Target: a volume per atom of 21.58 Å³ (tolerance 0.04 Å³) for NiTe2 (CdI2 type), adjusted through the biaxial strain in the (10-10) plane. Method: LDA, SIESTA 5.4.2. Within this data set, the setting takes the values -1.5, -0.75, 0, +0.75 and +1.5 % only.

The initial calculation at -1.5 % yields 21.38 Å³. The result is too low. The side of the next step is fixed by the fact that stretching a crystal usually gives it more volume, and the run at 0 % gave 21.79 Å³. The last two results, connected by a straight line, meet the target at about -0.77 %. At -0.75 %, the closest available setting, the result is 21.58 Å³. The result agrees with the target of 21.58 Å³ within the tolerance, so no further runs were made.